## Biaxial strain in the (001) plane as a control on the density of Al2SbAs (P-4m2)

At which biaxial strain in the (001) plane does the density of Al2SbAs (P-4m2) come to 4.040 g/cm³, within 0.008 g/cm³? Calculations with PBEsol in Quantum ESPRESSO 7.5 are used to answer this. The available settings were limited to -2, -1, 0, +1 and +2 %.

At -2 %, the first run yields 4.103 g/cm³. The value so far is too high. Since stretching a crystal usually lowers its density, the next setting is 0 %, which gives 4.018 g/cm³. Since the results at -2 % and 0 % bracket the target, -1 % is tried next and gives 4.059 g/cm³. Between -1 % and 0 %, two neighbouring settings, the result passes through 4.040 g/cm³, but neither one lies within the tolerance. The nearest result is 4.059 g/cm³ for -1 %. A straight line between them would reach the target at roughly -0.5 %.